Matching a wanted mean nearest-neighbour distance among crystals that contain ruthenium

This section looks for one among 14 crystals that contain ruthenium with a mean nearest-neighbour distance of 2.716 Å, within 0.030 Å. Candidates are calculated one at a time with SevenNet-l3i5 in SevenNet. The following table gives the mean atomic mass of every candidate. This property is known in advance.

| candidate | structure | mean atomic mass (u) |
|---|---|---|
| BaSrRu2O6 | Imm2 | 52.31 |
| ScRu | CsCl type | 73.01 |
| Ti3Ru4 | I4/mmm | 78.27 |
| TiRuCN | P3m1 | 43.74 |
| Fe2NiRu | P2/m | 67.86 |
| Ru2BSb | P2_1 | 83.68 |
| CoRuSiGe | P2_1 | 65.18 |
| AlCuRu2 | I-4m2 | 73.17 |
| Ca2HfRuO6 | C2/m | 45.57 |
| TiNbRu2 | P4/mmm | 85.73 |
| RuRe | CsCl type | 143.64 |
| Ru4W | I4/m | 117.62 |
| Ru2SiP | Pmc2_1 | 65.30 |
| Co2NiRuSi8 | P2/m | 41.86 |

Earlier work on crystals that contain ruthenium gives a rule. A higher mean atomic mass mostly means a larger mean nearest-neighbour distance. The search follows this rule. The search begins with AlCuRu2, which gives 2.670 Å. The value is too low. So the search moves to a higher mean atomic mass. The next candidate is Ru2BSb (83.68 u), which gives 2.281 Å. The result for Ru2BSb moved away from the target. This goes against the rule of thumb. So the mean atomic mass is not all that counts. The search goes on. To bring the value up, a candidate with a higher mean atomic mass was needed. The choice was Ru4W, at 117.62 u, and its result was 2.719 Å. That matches the target. No further crystal needs to be checked.